This search finds the strain along [100] under uniaxial stress that gives NiPS3 (C2/m) a volume per atom of 18.789 Å³, within 0.020 Å³. Each run is an r2SCAN+rVV10 calculation in VASP. Only the settings 0, +1, +2 and +3 % can be computed.

Run one, at 0 %: 18.446 Å³.

The value so far is too low. Since stretching a crystal usually gives it more volume, the next run uses +1 %, which gives 18.566 Å³.

By a linear estimate the target lies at about +2.9 %. The run at +3 %, the nearest setting, gives 18.795 Å³.

This matches the target within the tolerance. The search ends here, after three runs.